Using PBE in SIESTA, we look for the biaxial strain in the (100) plane at which HfTi3Si8 (Amm2) reaches a mean nearest-neighbour distance of 2.5164 Å, allowing a deviation of 0.0007 Å. It is worth keeping in mind that the runs are limited to a fixed set of settings, namely -3, -2, -1 and 0 %.

A first calculation at 0 % yields 2.5219 Å.

As stretching a crystal usually moves its atoms apart, and the present value is too high, the search moves towards -1 %. With this setting we obtain 2.5165 Å.

With this value inside the tolerance, the search is complete after two runs.